Using VASP 6.6.1 with PBE, we search for the biaxial strain in the (001) plane at which the in-plane stress of Zn2Al3GaO8 (Cm) equals −3.434 GPa, allowing 0.400 GPa. Runs can be performed at -1.5, -0.75, +0.75 and +1.5 %, but not at any intermediate setting.

A first run at +0.75 % gives 1.767 GPa. The result so far is too high. Since more stretching needs more tensile stress, we move to −1.5 %, which gives −3.615 GPa. That result meets the target of −3.434 GPa within the tolerance, and we stop after two runs. Between the calculated points, a value of exactly −3.434 GPa corresponds to about −1.424 %.